### Mn5FeSn2 (Amm2) and pressure: a step-by-step search for a wanted maximum atomic spin moment

Suppose we want the maximum atomic spin moment of Mn5FeSn2 (Amm2) to be 1.55 μB, within 0.01 μB. At which pressure does this happen? We find out through calculations with PBEsol, run in the unnamed plane-wave code. Only 0, 5, 10 and 15 GPa are available as settings for the runs, and any answer must be chosen from among them.

A first run at 0 GPa gives us 1.61 μB. Since the first run sat at the edge of the available settings and its value was too high, all remaining candidates lie on one side. Of these, 5 GPa comes next, and it gives 1.57 μB. The last step went in the right direction but not far enough, so we continue further to 10 GPa. This gives 1.55 μB. The result lies within the tolerance, which means the search is finished. Reaching 1.55 μB took three runs.

Before moving on, let us collect the runs we have just described in one table, keeping the order in which they were done.

\begin{tabular}{lr}
\hline
pressure (GPa) & max. spin moment of an atom (μB) \\
\hline
0 & 1.61 \\
5 & 1.57 \\
10 & 1.55 \\
\hline
\end{tabular}